At what pressure does Ti3AlC (Pm-3m) have a volume per atom of 14.29 Å³, within 0.03 Å³? PBE runs in SIESTA are used to find out. The available settings are 0, 2, 4 and 6 GPa, and nothing in between can be run.

At 2 GPa, the first result is 14.47 Å³.

Because pressure lowers the volume per atom, a value that is too high calls for a move toward 4 GPa. There the result is 14.29 Å³. Close enough to 14.29 Å³. The search stops after two runs.